Suppose we need ZnS (R3m) with a minimum direct gap of 2.314 eV, within 0.007 eV. Which strain along [1-100] under uniaxial stress achieves this? Calculations with optB86b-vdW+U in VASP will tell. Before these calculations, all structures were relaxed with a different method, r2SCAN. Calculations are available only at the following settings: -4.5, -3, -1.5 and 0 %.

At 0 %, the first result is 2.451 eV. Here the first result is too high, and it came from an extreme setting. That leaves settings on one side only. Taking −3 % next, we obtain 2.369 eV. Next, a straight line through the two latest points suggests about −5.0 %. The nearest available choice, −4.5 %, yields 2.318 eV. Since this result is within the tolerance of the target, no further run is needed.

For reference, all runs from this exercise are collected here in the order they were carried out.

| strain (%) | minimum direct gap (eV) |
|---|---|
| 0 | 2.451 |
| −3 | 2.369 |
| −4.5 | 2.318 |